The search concerns 13 crystals of space group R-3m, of which one with a band gap of 0.607 eV (within 0.060 eV) is wanted. Each band gap is calculated separately with PBE in ABINIT. Values of the formation energy, obtained in earlier calculations, are given for each candidate in the following table.

| candidate | formation energy (eV/atom) |
|---|---|
| CaZrSb2 | -0.81 |
| Lu2ZrB6 | -0.80 |
| AlAuO2 | -1.85 |
| ScCuF4 | -2.76 |
| Na4PdPtF12 | -1.97 |
| Si3Ge3N8 | -0.48 |
| Cs4HfSnI12 | -1.24 |
| Cs4TiSnI12 | -1.18 |
| ZrTi2B6 | -1.01 |
| NbV2B6 | -0.71 |
| KLi6BiO6 | -1.67 |
| BaHfH6 | -0.18 |
| HgPb3Se4 | -0.43 |

Earlier results for crystals of space group R-3m indicate that a higher formation energy mostly comes with a smaller band gap, and the candidates are chosen with this in mind. The first candidate is KLi6BiO6, for which a band gap of 1.447 eV is obtained. This is too high, so a crystal with a higher formation energy is taken next: CaZrSb2, with -0.81 eV/atom. It gives 0.000 eV. A straight line through the last two results places the target at a formation energy of about -1.17 eV/atom. Of the remaining candidates, Cs4TiSnI12 comes nearest (-1.18 eV/atom) and gives 0.506 eV. Linear estimation from the last two results gives a formation energy of about -1.25 eV/atom. The nearest remaining candidate, Cs4HfSnI12 (-1.24 eV/atom), is calculated and gives 0.603 eV. The crystal sought is thus found after four runs.